### Finding a match for a specified density among crystals of space group P3m1 that contain carbon

We searched among 9 crystals of space group P3m1 that contain carbon for one with a density of 7.583 g/cm³, within 0.200 g/cm³, calculating the density with PBEsol in Quantum ESPRESSO for one candidate at a time. For all candidates, the mean atomic mass is available in advance and is summarized below.

```
candidate   mean atomic mass (u)
Nb2V2CN3                    42.7
ZrSi5C6                     25.3
HfSnPbC                    129.1
TiTaNbC3                    59.6
Hf2TaSi3C6                  57.9
Si5Ge3PbC3                  50.1
NbVC                        52.0
ZnGeCS                      45.5
Si3Ge4C                     48.3
```

Among crystals of space group P3m1 that contain carbon, earlier results indicate that a higher mean atomic mass is mostly accompanied by a higher density. This relation was used to select the next candidate.

1. For the first candidate, NbVC, we obtain a density of 7.053 g/cm³.
2. This is below the target, so we turned to a crystal with a higher mean atomic mass, namely TiTaNbC3 (59.6 u), which gives 9.313 g/cm³.
3. The value exceeds the target, and we therefore selected Hf2TaSi3C6, whose mean atomic mass of 57.9 u is lower. Its calculation gives 7.601 g/cm³.

This candidate is accordingly the crystal in question, which brought the search to an end.